We search 12 crystals that contain selenium for one with a Debye temperature of 264.2 K to within 5.0 K. Candidates are calculated one after another using PBEsol in the unnamed plane-wave code. As a guide, the known values of the mean atomic mass are listed below for each candidate.

```
candidate           mean atomic mass (u)
Zn2Hg2SeS3 (P3m1)                     88
Al2Ag2Se3S (C2)                       67
Hg5Se4S (R3m)                        135
Mg4BeSe5 (I-4)                        50
Zn3HgSe4 (Cm)                         89
NaSbSe2 (R-3m)                        76
GeSn3Se8 (C2)                         88
CuAgHgSnSe4 (I-4)                    101
LiInCo4Se8 (F-43m)                    71
Sr2CdSe2F2 (P-4m2)                    69
ZnHgSe2 (Pmn2_1)                     106
Li2MgSiSe3S (Cm)                      42
```

In crystals that contain selenium, as earlier results show, those with a higher mean atomic mass mostly have a lower Debye temperature. The search is directed accordingly. For GeSn3Se8, the first candidate, the Debye temperature comes out as 135.8 K. Because this is too low, the search moves to Li2MgSiSe3S, a crystal with a lower mean atomic mass of 42 u. Its result is 264.0 K. The search thus ends with this crystal, which meets the target within the tolerance.